## Screening crystals of space group P4/mmm that contain hydrogen for a target shear modulus

Among 11 crystals of space group P4/mmm that contain hydrogen, one with a shear modulus of 8.9 GPa, within 2.0 GPa, is sought. Calculations with PBEsol in VASP are run one candidate at a time. Earlier calculations report the mean nearest-neighbour distance for all candidates. The values are collected in the following table.

```
candidate  mean nearest-neighbour distance (Å)
K2HF                                    2.7046
Mg2AsH                                  2.2759
NaLiH2                                  2.2252
CsKH2                                   2.9986
SrLi2PbH6                               2.0158
RbTlH2                                  2.9251
YHF2                                    2.1408
Na2HCl                                  2.6812
MgAlHC                                  2.1368
BaSrH4                                  2.5812
LiNiH2                                  1.8159
```

Among crystals of space group P4/mmm that contain hydrogen, a larger mean nearest-neighbour distance mostly goes with a lower shear modulus. This follows from earlier results and guides the search. We start with SrLi2PbH6, which gives 45.7 GPa. The result is above the target. The next choice is BaSrH4, with a larger mean nearest-neighbour distance of 2.5812 Å. It gives 21.1 GPa. A straight line through the last two points suggests a mean nearest-neighbour distance of about 2.8616 Å. The candidate left that comes nearest is RbTlH2, with 2.9251 Å. It gives 11.8 GPa. This is too high, so the next candidate has a larger mean nearest-neighbour distance: CsKH2, with 2.9986 Å. It gives 8.5 GPa. This crystal is the one we looked for. The search ends here.